**A target effective electron mass among crystals of space group Cm**

Calculations with LDA in SIESTA are used, one candidate at a time, to find which of 17 crystals of space group Cm has an effective electron mass of 0.422 mₑ to within 0.030 mₑ. Structural relaxation had already been done with PBE+D3(BJ), and the calculations use those structures. Earlier calculations give the band gap of each candidate, as listed below.

```
candidate,band gap (eV)
AlGa3Te2Se2,0.39
Ga6TeSe3S2,0.73
Sc2Bi2Te3Se3,0.35
Ga5InSe4S2,0.72
As3PH16F4,5.46
In4TeSeS2,0.34
W3MoS8,0.81
Bi4Te3S3,0.45
W3MoS6O2,0.76
AsP3H16F4,5.63
Ga2In2Se3S,0.42
Ga3Te2Se,0.69
AsPH8F2,5.53
W3MoS2O6,0.81
BiSbS3,0.45
W3MoS4O4,0.72
Ga5InTe5Se,0.47
```

Earlier results for crystals of space group Cm show that those with a larger band gap mostly have a larger effective electron mass. This guides the choice among the candidates.

For W3MoS2O6, the first candidate, the effective electron mass comes out as 0.732 mₑ. Next comes Sc2Bi2Te3Se3, chosen for its smaller band gap of 0.35 eV because the last result was too high, and it yields 0.423 mₑ. After two runs, Sc2Bi2Te3Se3 is found to meet the target of 0.422 mₑ with 0.423 mₑ.